For Ga2In5As3P4 (R3m), the task is to find the biaxial strain in the (11-20) plane at which the volume per atom equals 27.51 Å³ to within 0.06 Å³. The runs below are PBE calculations done in CP2K. The set of allowed settings is limited to 0, +1, +2 and +3 %.

We start at 0 %. This gives 26.41 Å³. To correct a value that is too low, we use the fact that stretching a crystal usually gives it more volume. This leads to +2 %, and the run gives 27.14 Å³.

From the last two runs, a linear estimate gives about +3.0 %. The run at +3 %, the nearest setting available, yields 27.53 Å³. This is within the tolerance, so the search ends after three runs.